At which pressure does Ti2SiGe (Pmmm) attain a lattice parameter a of 3.582 Å, within 0.005 Å? optB88-vdW calculations in VASP address this. The accessible settings are limited to 0, 5, 10 and 15 GPa.

At 0 GPa, the initial calculation yields 3.664 Å. Because pressure usually shortens the lattice parameters, a result that is too high points to 5 GPa as the next setting. This run gives 3.627 Å.

Linear estimation from the last two points suggests about 11.1 GPa, so 10 GPa is run next, yielding 3.597 Å. Further along, at 15 GPa, the result is 3.570 Å. For the target of 3.582 Å, the two neighbouring settings 10 GPa and 15 GPa give results on either side, both outside the tolerance. Closest among them is 15 GPa, with 3.570 Å. Drawing a straight line between the two results gives about 12.8 GPa.